For CrMo3Se4S4 (P3m1), the strain along [11-20] under uniaxial stress is sought that gives a volume per atom of 19.63 Å³, with a tolerance of 0.02 Å³. All runs use rVV10 in the unnamed code. Only the settings -1.6, -0.8, 0, +0.8 and +1.6 % are available for the calculations.

Starting at -1.6 %, the calculation yields 19.29 Å³. The current result is too low. It is known that stretching a crystal usually gives it more volume, so the search moves to -0.8 %, where the value is 19.38 Å³. A straight line through the last two runs reaches the target at about +1.42 %. The nearest available setting is +1.6 %, which gives 19.64 Å³. The result agrees with the target of 19.63 Å³ to within the tolerance, so the search is complete after three runs.